For As3N5 (Imm2), the volume per atom should be 12.6 Å³, within 0.1 Å³. Which biaxial strain in the (100) plane gives this? SevenNet-0 calculations in SevenNet are used to find out. Runs are possible only at -2.4, -1.2, 0, +1.2 and +2.4 %.

The first run is at 0 %. It gives 12.0 Å³. The result is too low. Recall that stretching a crystal usually gives it more volume. We therefore try +1.2 % and get 12.3 Å³.

A straight line through the last two runs reaches the target at about +2.4 %. The nearest available setting is +2.4 %. It gives 12.6 Å³. That is close enough. The search took three runs.

Here are all the runs, in the order in which they were made.

```
strain (%)  volume per atom (Å³)
0                           12.0
1.2                         12.3
2.4                         12.6
```